I looked for the strain along [001] under uniaxial stress at which GeO2 (rutile) has a minimum direct gap of 1.49 eV, allowing 0.02 eV either way, using PBEsol in Quantum ESPRESSO 7.5. Please keep in mind that the runs are restricted to -1.5, -0.75, 0, +0.75 and +1.5 %.

A first run at 0 % gave a value of 1.57 eV. The result is too high, but a single run cannot indicate the direction. A second run at +0.75 % gave 1.49 eV. As this is within the tolerance, no further runs were needed. The search took two runs in total.